Using r2SCAN in GPAW, we look for the biaxial strain in the (001) plane at which the density of GeC (zinc blende) equals 5.79 g/cm³ to within 0.02 g/cm³. Only the settings -2, -1, 0, +1 and +2 % can be computed, and the search is restricted to these values.

At 0 %, the first calculation gives 5.88 g/cm³. The result so far is too high, and stretching a crystal usually lowers its density. On that basis the search continues with +2 %, which returns 5.73 g/cm³.

A linear estimate from the last two runs puts the target near +1.2 %. We run at +1 %, the closest setting available, and get 5.80 g/cm³. With this result inside the tolerance, the search is complete. It took three runs in total.